Calculations with PET-OMAD-S in UPET were used to find the biaxial strain in the (0001) plane giving Na2LiF3 (P-3m1) a volume per atom of 11.33 Å³, within 0.03 Å³. Only the settings -2, -1, 0, +1 and +2 % were available for the runs.

The first run, at 0 %, gave 11.01 Å³. The next setting, +1 %, was chosen on the side indicated by the fact that stretching a crystal usually gives it more volume, as the value so far was too low. It gave 11.17 Å³. The last two runs, joined by a straight line, met the target near +2.0 %. The next run used +2 %, as near as was available, and gave 11.33 Å³. That met the target of 11.33 Å³ within the tolerance, so the search stopped.